## Matching a wanted mean nearest-neighbour distance within crystals of space group Pm-3m

Target: mean nearest-neighbour distance of 3.008 Å ± 0.030 Å among 12 crystals of space group Pm-3m. Candidates are calculated one by one with PET-OMAD-S in UPET. Candidates with their known mean atomic mass:

| candidate | mean atomic mass (u) |
|---|---|
| Sc4Sb3P | 72.01 |
| Sc3AlN4 | 27.23 |
| La3PbTe4 | 141.79 |
| Ca3PbO | 68.69 |
| Sn4TeSe3 | 104.92 |
| KNa3I4 | 76.96 |
| Li8Te3S | 39.20 |
| BaSr3Cl8 | 56.98 |
| Lu4Se3S | 121.11 |
| Rb4Cl3F | 58.40 |
| CaMg3S4 | 30.15 |
| YIn3N4 | 61.17 |

In earlier results for crystals of space group Pm-3m, mean atomic mass and mean nearest-neighbour distance mostly rise together: a higher mean atomic mass goes with a larger mean nearest-neighbour distance. The next candidate is chosen on that basis. Sc3AlN4 is calculated first and gives 2.193 Å. Too low, so a crystal with a higher mean atomic mass is next: Sn4TeSe3 (mean atomic mass 104.92 u). It gives 3.025 Å. This crystal is the one that was looked for, and the search ends.